Which biaxial strain in the (001) plane gives C (diamond) the mean nearest-neighbour distance we want?

For C (diamond), which biaxial strain in the (001) plane gives a mean nearest-neighbour distance of 1.5261 Å, within 0.0020 Å? I find out by running PBEsol calculations in the unnamed code. Runs are available at -1.5, 0, +1.5 and +3 % and at no other setting.

The first calculation is at 0 %. It gives 1.5388 Å.

The value so far is too high. Since stretching a crystal usually moves its atoms apart, I know which side to search on, and I try -1.5 % next. It gives 1.5255 Å.

This is within the tolerance of the target, so I stop here after two runs.